**Finding the pressure at which CaMgSO (R3m) reaches a target volume per atom**

We sought the pressure at which the volume per atom of CaMgSO (R3m) reaches 14.957 Å³, within 0.060 Å³, using PBE calculations in SIESTA. Within this study, runs can be made at 0, 2.5, 5 and 7.5 GPa and at no other setting.

At 0 GPa, the initial calculation yields 16.208 Å³. At this stage the result was too high. It is known that pressure lowers the volume per atom, so 2.5 GPa was chosen next, giving 15.739 Å³. A straight line through the last two runs reaches the target at about 6.7 GPa. The nearest available setting, 7.5 GPa, gives 14.967 Å³. This lies within the tolerance, and the search for 14.957 Å³ ended after three runs.